## Search among crystals of space group R-3m for a wanted density

We searched 11 crystals of space group R-3m for one with a density of 5.4 g/cm³, within 0.2 g/cm³, calculating the density of each candidate in turn with PBEsol in VASP 6.6.1. The known mean atomic mass of each candidate is given below.

| candidate | mean atomic mass (u) |
|---|---|
| NbBiO2 | 83.5 |
| MgSc | 34.6 |
| TiCr3Cu2S8 | 42.0 |
| CoNi6Pd | 64.7 |
| LiCd | 59.7 |
| LiBiSe2 | 93.5 |
| Li5Cl2F3 | 16.3 |
| Pb2TeSe | 155.2 |
| CuAgBr2 | 82.8 |
| ZnCoTe2 | 94.9 |
| YAgF4 | 45.5 |

Earlier results for crystals of space group R-3m showed that those with a higher mean atomic mass mostly had a higher density, and this guided the choice of candidates. The search began with TiCr3Cu2S8. Its density was calculated as 4.2 g/cm³. That was too low, so a crystal with a higher mean atomic mass came next: LiCd, whose mean atomic mass was 59.7 u. It gave 5.3 g/cm³. That result matched 5.4 g/cm³ within the tolerance, so the search stopped after two runs.